# Finding the thickness of a film with (11-20) faces that gives LiAlO2 (R-3m) the electron affinity we want

So, for LiAlO2 (R-3m): which thickness of a film with (11-20) faces brings its electron affinity to 2.85 eV, to within 0.02 eV? We'll work it out with PBEsol, using SIESTA 5.4.2. Keep in mind that the choices are 4.2, 5.6, 7 and 8.4 Å. We can't do a run at any other setting.

We start at 7 Å and get 2.44 eV. We're under the target. To see which way things go, we try 8.4 Å, and that gives 2.36 eV. Wrong direction, so we go the other way, to 4.2 Å, and get 2.85 eV. That lands inside the tolerance around the target of 2.85 eV, so we stop.